# Finding the pressure at which SrZrSe3 (P6_3/mmc) reaches a target change in volume per atom

To locate the pressure at which SrZrSe3 (P6_3/mmc) attains a change in volume per atom of -2.249 % within 0.200 %, we performed r2SCAN calculations in VASP at several settings. The setup permits computations at 0.5, 1, 1.5 and 2 GPa, and no further settings are included in the series.

A first calculation at 1.5 GPa gives a value of -3.334 %. The first value is below the target, and to learn which direction to take, we perform a second run at 1 GPa, where the result is -2.281 %. This lies within the tolerance around the target of -2.249 %, so the search ends here after two runs.